In this example we had 9 crystals that contain silicon and wanted to find one with a transverse speed of sound of 6.27 km/s, within 0.08 km/s. We calculated the transverse speed of sound with SevenNet-l3i5 in SevenNet 0.13.0, one candidate at a time.

To guide the search, we used the mean atomic mass, which was already known for all candidates. The table below gives it.

| candidate | structure | mean atomic mass (u) |
|---|---|---|
| Cu2HgSiTeSeS2 | Cm | 78.3 |
| ZnSiO3 | R32 | 28.3 |
| NiPd3Ru2Si3 | Pm | 73.8 |
| HfTiW2Si4 | Pmm2 | 88.3 |
| Ta2W2Si7Ge | Pm | 83.2 |
| YCu2SiGe | I4mm | 63.3 |
| SiGeSn2O8 | Pm | 38.8 |
| TiCoSi | half-Heusler | 45.0 |
| SiC | zinc blende | 20.0 |

We used a trend seen in earlier results for crystals that contain silicon: those with a higher mean atomic mass mostly had a lower transverse speed of sound. This guided which candidate we picked. The first candidate was ZnSiO3, and its transverse speed of sound came out as 3.73 km/s. We were below the target. Following the rule of thumb, we tried SiC, whose mean atomic mass of 20.0 u is lower. The result was 6.28 km/s. This crystal met the target of 6.27 km/s within the tolerance, so we stopped.